**Finding a target basal-plane phonon-limited resistivity at 300 K among crystals of space group P-6m2**

Calculations with PBEsol in the unnamed code are used to identify which of 14 crystals of space group P-6m2 has a basal-plane phonon-limited resistivity at 300 K of 49.1 μΩ cm, to within 2.0 μΩ cm. They are done one candidate at a time. For each candidate, the Drude plasma energy has already been calculated. These values are collected in the following table.

```
candidate  Drude plasma energy (eV)
TaNb2CN2                       4.00
ZrVC2                          3.59
TaRuGe                         5.74
Nb2MoCN2                       2.95
ZrMoN2                         3.39
AlWC2                          6.06
InAg2Sb                        6.46
Nb2P3                          3.06
AlMoC2                         5.82
IrRu3                          8.00
Sr2NiCuP2                      3.45
TiW2N3                         4.23
Pd3Pt                          6.15
TiTaN2                         4.49
```

Earlier results for crystals of space group P-6m2 show that those with a higher Drude plasma energy mostly have a lower basal-plane phonon-limited resistivity at 300 K. This guides the choice of the next candidate.

The calculation for TaRuGe, the first candidate, yields 29.4 μΩ cm. The result falls short of the target. The next candidate therefore has a lower Drude plasma energy: TiW2N3 (4.23 eV), which gives 29.1 μΩ cm. The result for TiW2N3 moved away from the target, against the rule of thumb, so the Drude plasma energy is not all that counts. The search continues. Since the value lies below the target, Nb2P3 follows, with its lower Drude plasma energy of 3.06 eV. It yields 49.7 μΩ cm. This crystal is therefore the one that was sought, and the search ends here.